The task is to find, among 14 films with (11-20) faces, a crystal whose ionisation energy is 4.3 eV. A deviation of 0.1 eV is allowed. The calculations use PBEsol in GPAW 26.7.0 with local orbitals, one crystal after another. Start with what is known. Earlier calculations give the following band gaps for the candidates.

```
candidate             crystal structure                    film  band gap (eV)
AsP(11-20)                          R3m                   5.4 Å            0.3
CdHgTeS(11-20)                     P3m1                   4.4 Å            2.0
AlBSbAs(11-20)                      R3m                   7.7 Å            0.6
Ge3Sn(11-20)                       P3m1         4.2 Å, H-capped            2.6
Ga2InAs3(11-20)                    P3m1                   8.2 Å            1.1
InAlSb2(11-20)                     P3m1                   4.5 Å            1.5
Sn2SbBr(11-20)                    P-6m2                   4.3 Å            0.3
Al2B3AsN6(11-20)                      –  8 Å, As at the surface            2.5
ZnS(11-20)                     wurtzite                   7.6 Å            2.7
In2SbAs(11-20)                      R3m                   6.7 Å            0.2
Zn2Si2BiSb2As(11-20)                  –  8 Å, Bi at the surface            0.2
InN(11-20)                     wurtzite                   5.3 Å            0.4
AlInSbAs(11-20)                    P3m1                  10.8 Å            0.9
Cs2HF(11-20)                       R-3m                   8.6 Å            2.5
```

For films with (11-20) faces, earlier results link the two properties: a larger band gap mostly comes with a higher ionisation energy. This tells us which candidate to try. The search begins with AlBSbAs(11-20), which gives 4.9 eV. Too high. We move to a smaller band gap and choose Zn2Si2BiSb2As(11-20) (0.2 eV). This gives 4.3 eV. This crystal is the one we were looking for.